In this search, the setting that changes is the biaxial strain in the (110) plane, and the goal is a mean nearest-neighbour distance of 1.7983 Å for SiO2 (rutile), within 0.0020 Å. All runs use PBEsol in Quantum ESPRESSO 7.5. The calculations can only be carried out at a fixed set of settings, namely 0, +1, +2 and +3 %.

A first calculation at 0 % yields 1.7663 Å. The value so far is too low. Since stretching a crystal usually moves its atoms apart, the next setting to try is +2 %, on the side this points to. It gives 1.7890 Å. A linear estimate from the last two runs puts the target near +2.8 %. The nearest setting we can use is +3 %, and it yields 1.7991 Å. With this, the target of 1.7983 Å is met within the tolerance, and no further runs are needed.